Which of 10 sheets that contain scandium has a band gap of 1.259 eV, to within 0.050 eV? Each candidate is calculated in turn with PBEsol in the unnamed plane-wave code. The mean nearest-neighbour distance of each candidate, known from earlier calculations, is listed below.

| candidate | mean nearest-neighbour distance (Å) |
|---|---|
| ScBiSb2S6 | 2.59 |
| Sc2Sb2TeSe4S | 2.69 |
| Sc3AsTe5Se | 2.75 |
| Sc4Sb4Te3Se8S | 2.72 |
| Sc3SbTe6 | 2.85 |
| ScInS3 | 2.53 |
| Li3ScGa2S6 | 2.34 |
| Sc3BiTe5Se | 2.80 |
| ScInSe3 | 2.66 |
| ScSbTe3 | 2.91 |

Earlier results for sheets that contain scandium show that those with a larger mean nearest-neighbour distance mostly have a smaller band gap, which guides the choice of candidate. The search starts with Li3ScGa2S6, which gives 2.397 eV. Too high, so ScInSe3 is chosen next for its larger mean nearest-neighbour distance of 2.66 Å. Its result is 1.251 eV. This crystal is therefore the one that was looked for, and no further candidates need checking.